Crystals that contain gallium: selection by density

This report covers a search among 13 crystals that contain gallium for a density of 4.2 g/cm³ within 0.1 g/cm³. Each candidate is calculated separately with PBEsol in GPAW.

The table below gives the mean atomic mass of every candidate, known in advance.

| candidate | structure | mean atomic mass (u) |
|---|---|---|
| BaGa3Sn2 | P-3m1 | 97.3 |
| La2Ga8Co | P4/mmm | 81.3 |
| GaAuSe2 | P3m1 | 106.2 |
| Ga2In2SbAs3 | P3m1 | 89.5 |
| GaAgSe2 | P-4m2 | 83.9 |
| Ga3Ir4Si | Im-3m | 125.8 |
| LiGaSe2 | Ima2 | 58.7 |
| AlGaIn2SbAs3 | Amm2 | 84.1 |
| AlGa3In2As6 | P3m1 | 76.3 |
| Al3GaBi4 | P-43m | 123.3 |
| GaN | zinc blende | 41.9 |
| Cs2GaAgCl6 | P4/mmm | 65.6 |
| Ga2BiSb | P-4m2 | 117.5 |

Guiding rule, from earlier results for crystals that contain gallium: the mean atomic mass and the density mostly rise together, so a higher mean atomic mass points to a higher density. The first candidate is GaAuSe2. Its density comes out as 7.0 g/cm³. The result is too high. La2Ga8Co, with a lower mean atomic mass (81.3 u), follows and gives 7.0 g/cm³. The value exceeds the target. Next is Cs2GaAgCl6, which has a lower mean atomic mass (65.6 u). Result: 4.1 g/cm³. The value agrees with 4.2 g/cm³ within tolerance, which identifies this crystal as the one being searched for.